**Selecting one of the crystals that contain tin by its shear modulus**

Which of the 12 crystals that contain tin has a shear modulus within 3.0 GPa of 89.8 GPa? I calculated the candidates in turn with PET-OMat-S, using UPET. Listed here is the mean nearest-neighbour distance of each candidate, as obtained in earlier calculations.

| candidate | mean nearest-neighbour distance (Å) |
|---|---|
| BaSnO3 (cubic perovskite) | 2.268 |
| CuAuSn2 (Imm2) | 2.677 |
| CaSn2Pb (P4/mmm) | 3.377 |
| InAuSn3 (Cc) | 2.908 |
| HfTiSnN3 (I4mm) | 2.220 |
| Mn2CoCuGeSn (P3m1) | 2.524 |
| MgZnSn (half-Heusler) | 2.798 |
| Hg2SnTe2Se (P-3m1) | 3.028 |
| Al3Ni4Sn (Im-3m) | 2.565 |
| GeSnPb (Imm2) | 2.758 |
| SrAlSn (P-6m2) | 2.963 |
| MoSn3S8 (R-3m) | 2.519 |

Earlier results for crystals that contain tin show that those with a larger mean nearest-neighbour distance mostly have a lower shear modulus, and this is used to guide the choice of candidates. The first candidate is CaSn2Pb, with a calculated shear modulus of 19.0 GPa. Too low, so Al3Ni4Sn was next, as its mean nearest-neighbour distance of 2.565 Å is smaller. The result was 57.8 GPa. The value is too low. Moving to a smaller mean nearest-neighbour distance, the next candidate was HfTiSnN3, with 2.220 Å, and it gave 91.8 GPa. At 91.8 GPa, HfTiSnN3 satisfies the target of 89.8 GPa, after three runs in total.